The maximum zone-centre phonon frequency without LO shift across crystals of space group P4/mmm and how to hit a target

Which of 14 crystals of space group P4/mmm has a maximum zone-centre phonon frequency without LO shift of 560 cm⁻¹, within 20 cm⁻¹? We calculate the maximum zone-centre phonon frequency without LO shift for one candidate at a time with SevenNet-l3i5 in SevenNet. For reference, the following table lists the mean nearest-neighbour distance of each candidate, taken from earlier calculations.

| candidate | mean nearest-neighbour distance (Å) |
|---|---|
| Al4CuIr | 2.54 |
| NbMoCN | 2.18 |
| La2TiNiO6 | 2.09 |
| Nd2VCrO6 | 2.11 |
| RbLaTi2S6 | 2.58 |
| Al4Fe2CoRh | 2.49 |
| K2ReCl2F4 | 2.45 |
| Sr3ZnFe2O6 | 2.19 |
| Mn2CoPd | 2.55 |
| FePd | 2.69 |
| MgInHC | 2.15 |
| NbGaPb2O6 | 2.14 |
| Ba3ZrSn2O9 | 2.27 |
| NbAl | 2.87 |

The choice is guided by earlier results for crystals of space group P4/mmm: those whose mean nearest-neighbour distance is larger mostly have a maximum zone-centre phonon frequency without LO shift that is lower.

The first candidate is Ba3ZrSn2O9, with a maximum zone-centre phonon frequency without LO shift of 667 cm⁻¹.

Since the result is above the target, the next candidate should have a larger mean nearest-neighbour distance. We pick K2ReCl2F4 (2.45 Å), which gives 549 cm⁻¹.

That settles it: this is the crystal the search set out to find.